Sought: the biaxial strain in the (001) plane at which WO3 (ReO3 type) has a band gap of 0.986 eV, within 0.010 eV. Calculations with G0W0@LDA in ABINIT 10.8.3. Geometries come from a relaxation with r2SCAN. Calculations can be run at 0, +0.8, +1.6 and +2.4 % and at no other settings.

Run 1 at 0 %: 1.194 eV. The first run used the extreme setting, and its value was too high, so only settings on one side remain. Next is +0.8 %, giving 1.133 eV. By a straight line through the last two runs, the target lies at about +2.73 %. Run at +2.4 %, the nearest available: 0.992 eV. That matches 0.986 eV within tolerance, and the search stops here, after three runs.